Finding the strain along [001] under uniaxial stress that gives Al2SiO5 (Pnnm) the wanted volume per atom

This section looks for the strain along [001] under uniaxial stress that brings the volume per atom of Al2SiO5 (Pnnm) to 10.57 Å³ within 0.01 Å³. Each run is a rigid-ion Morse calculation in LAMMPS. Calculations are limited to this set: 0, +1.5, +3 and +4.5 %.

Starting at 0 %, we obtain 10.53 Å³. It helps to remember that stretching a crystal usually gives it more volume. Our value is too low, so +3 % is the next setting on the right side, and it gives 10.60 Å³. A linear estimate from the last two runs points to about +1.7 %. We take +1.5 %, the closest available setting, and get 10.57 Å³. That is close enough to 10.57 Å³, and the search ends after three runs.

For reference, here are all of the runs in the order they were carried out.

```
strain (%)  volume per atom (Å³)
0                          10.53
3                          10.60
1.5                        10.57
```